**Finding the biaxial strain in the (001) plane at which RuSb2 (Pnnm) reaches a target density**

Here is how I found the biaxial strain in the (001) plane at which RuSb2 (Pnnm) has a density of 8.677 g/cm³, to within 0.030 g/cm³. All runs were done with vdW-DF-C09 in SIESTA 5.4.2. Bear in mind that the calculations can be set up at -2.4, -1.2, 0, +1.2 and +2.4 % and at no other settings.

The first run, at 0 %, gave 8.811 g/cm³. Since the value was too high and stretching a crystal usually lowers its density, the sensible next step was +1.2 %. It gave 8.658 g/cm³. Since this lies within the tolerance, the search was complete after two runs. Interpolating between the runs, exactly 8.677 g/cm³ would be reached at about +1.05 %.